**The biaxial strain in the (001) plane required for a set density in CoNi5Ir2Si8 (Pm)**

Exercise: at which biaxial strain in the (001) plane does the density of CoNi5Ir2Si8 (Pm) reach 7.833 g/cm³, within 0.020 g/cm³? We answer this with PET-OMat-S calculations in UPET. Consider only 0, +1.5, +3 and +4.5 %, since runs at any other setting are not possible here.

We begin at +3 % and obtain 7.541 g/cm³. The value so far is too low. Since stretching a crystal usually lowers its density, the next setting is 0 %. It gives 7.825 g/cm³. This lies within the tolerance, and the search ends.